Which of the lanthanum-doped crystals has the target substitution energy?

The aim is to find, among 13 lanthanum-doped crystals, one whose substitution energy is 1.76 eV to within 0.20 eV. Each candidate is calculated in turn with PET-OMat-S, using UPET.

From earlier calculations, the distance to the site's neighbours is already known for every candidate:

| candidate | crystal structure | defect | mean distance to neighbours (Å) |
|---|---|---|---|
| Ba2ZrPbO6 | Fm-3m | La-doped, cell of 40 atoms | 2.9010 |
| GdCo5 | P6/mmm | La-doped, cell of 36 atoms | 3.1027 |
| HfO2 | P2_1/c | La-doped, cell of 24 atoms | 2.3886 |
| SrB4S7 | Pmn2_1 | La-doped, cell of 48 atoms | 3.2580 |
| Sr3AlO4F | I4/mcm | La-doped, cell of 36 atoms | 2.8251 |
| SrPd5 | P6/mmm | La-doped, cell of 36 atoms | 3.3635 |
| ScNbO4 | P2/c | La-doped, cell of 24 atoms | 2.3902 |
| TiN | rock salt | La-doped, cell of 54 atoms | 2.3437 |
| CeCo2Si2 | I4/mmm | La-doped, cell of 25 atoms | 3.1282 |
| Sr2ZrHfO6 | I4/m | La-doped, cell of 40 atoms | 2.6465 |
| SrSi2 | P4_132 | La-doped, cell of 48 atoms | 3.2634 |
| BaMg2 | P6_3/mmc | La-doped, cell of 36 atoms | 3.8171 |
| Zr2HfTiO8 | I-4 | La-doped, cell of 48 atoms | 2.3598 |

In earlier results for lanthanum-doped crystals, the ones whose distance to the site's neighbours is larger mostly have a substitution energy that is lower, so the distance to the site's neighbours is a useful guide here.

We start with La-doped CeCo2Si2, which gives a substitution energy of 0.28 eV.

Too low a value calls for a smaller distance to the site's neighbours. The candidate La-doped Sr2ZrHfO6, with 2.6465 Å, is calculated next and gives −0.65 eV.

This time the rule of thumb did not hold: La-doped Sr2ZrHfO6 took us further from the target. So the distance to the site's neighbours is not all that matters here. The search goes on. As the last result was too low, the search moved to a smaller distance to the site's neighbours and took La-doped TiN (2.3437 Å), giving 4.07 eV.

The linear estimate from the last two results is a distance to the site's neighbours of about 2.4919 Å. We take La-doped ScNbO4, at 2.3902 Å the nearest one left, and get 0.27 eV.

That is too low, so a crystal with a smaller distance to the site's neighbours is next: La-doped Zr2HfTiO8, whose distance to the site's neighbours is 2.3598 Å. It gives 1.78 eV.

With that, the crystal we were after is found, after five runs.